## The band gap of BiO2 (C2/c) as a function of biaxial strain in the (001) plane

The question taken up next concerns BiO2 (C2/c): which biaxial strain in the (001) plane gives it a band gap of 2.288 eV, to within 0.010 eV? It is settled by calculations with G0W0@r2SCAN in VASP. Before these calculations, all structures were relaxed with r2SCAN. Calculations are available at 0, +1, +2 and +3 % and at no other settings.

At 0 %, the starting point, the result is 2.392 eV. The first run was placed at one end of the range of settings, and its result came out too high. Only settings on one side are left to try, so the search moves to +1 %, which gives 2.285 eV. Since this falls within the tolerance, the search is complete.